At which biaxial strain in the (001) plane does the maximum zone-centre phonon frequency without LO shift of ZnS (zinc blende) reach 254.48 cm⁻¹, within 1.00 cm⁻¹? PET-OMat-S calculations in UPET are used to find out. No settings other than -1.5, 0, +1.5 and +3 % can be run.

We start at +3 % and obtain 248.18 cm⁻¹. Too low a value from the first run, made at the outermost setting, leaves one side to search. Running +1.5 % next yields 254.78 cm⁻¹. With the result this close to 254.48 cm⁻¹, within the tolerance, no further runs are needed. The search took two runs.